For LiNbO2 (P6_3/mmc), I need the biaxial strain in the (0001) plane that brings the volume per atom to 8.95 Å³, within 0.02 Å³. The runs use LDA in Quantum ESPRESSO 7.5. The available settings are -1.5, -0.75, 0, +0.75 and +1.5 %, and nothing in between.

First run, at -1.5 %: 8.91 Å³. Current result: too low. Because stretching a crystal usually gives it more volume, the next setting is -0.75 %. It gives 9.02 Å³. I found no setting within the tolerance. Between the neighbours -1.5 % and -0.75 % the result passes 8.95 Å³, at about -1.23 % if I draw a straight line. The nearer of the two is -1.5 %, with 8.91 Å³.